The question is this. At which pressure does the lattice parameter c of W3MoO12 (P4/mmm) reach 3.7447 Å, within 0.0020 Å? Calculations with LDA in VASP will answer it. Runs are possible at 0, 3, 6 and 9 GPa, and at no other setting.

The first run, at 0 GPa, gives 3.7859 Å. The current value is too high. We recall that pressure usually shortens the lattice parameters. This points to 3 GPa as the next setting, and the calculation gives 3.7713 Å. A linear estimate from the last two results points to about 8.5 GPa. We take the closest setting, 9 GPa, and obtain 3.7444 Å. This lies within the tolerance of the target, so the search ends.